Screening crystals that contain palladium for a chosen elastic constant C13

The question is which of 13 crystals that contain palladium has an elastic constant C13 of 50.3 GPa. A tolerance of 4.0 GPa is allowed. Each candidate is calculated one at a time with PET-OMat-S in UPET.

Each candidate's volume per atom was calculated before. The values are listed here.

```
candidate     structure  volume per atom (Å³)
Cu4Pd              I4/m                  12.6
AlPd6BBi            P-6                  15.4
BaPd2Bi2         P4/mmm                  28.0
MnFe2Pd3         P4/mmm                  14.2
Ni2PdPt            P4mm                  13.2
In3Co3Ni2Pd4       P3m1                  14.9
Cd3Ag2Au3Pd4      P-3m1                  17.6
MnFe2Ni7Pd2        P4mm                  12.0
MnFe2Pd5Pt2        P4mm                  14.6
MnFe2Ni12Pd        R-3m                  11.3
In4CuPd          P4/mmm                  22.2
PdPtSi4            R-3m                  15.5
Sc2Pd2Pb         P4/mbm                  19.9
```

The choice rests on earlier results for crystals that contain palladium. There, a larger volume per atom mostly comes with a lower elastic constant C13.

The first candidate is MnFe2Pd3. Its elastic constant C13 comes out as 101.2 GPa. The result lies above the target. So we move to a larger volume per atom. Sc2Pd2Pb, with 19.9 Å³, gives 60.1 GPa. A straight line through the last two results puts the target at a volume per atom of about 21.3 Å³. Among those left, In4CuPd comes nearest, at 22.2 Å³. It gives 48.9 GPa. 48.9 GPa is close enough to 50.3 GPa. So In4CuPd is the answer, found after three runs.